On the biaxial strain in the (010) plane required for a prescribed density of Fe3Ni2AgPt6 (C2/m)

At which biaxial strain in the (010) plane does the density of Fe3Ni2AgPt6 (C2/m) come to 14.6 g/cm³, within 0.1 g/cm³? This is determined from PBE calculations carried out in VASP 6.6.1. Calculations can be carried out only at -2.4, -1.2, 0, +1.2 and +2.4 %.

A first calculation at 0 % gives 15.1 g/cm³. The current value is too high. It is known that stretching a crystal usually lowers its density. The search therefore moves to +1.2 %, which yields 14.9 g/cm³. A straight line through the last two runs reaches the target at about +3.0 %. The nearest available setting, +2.4 %, gives 14.7 g/cm³. Since this is within the tolerance, the search terminates here, having required three runs.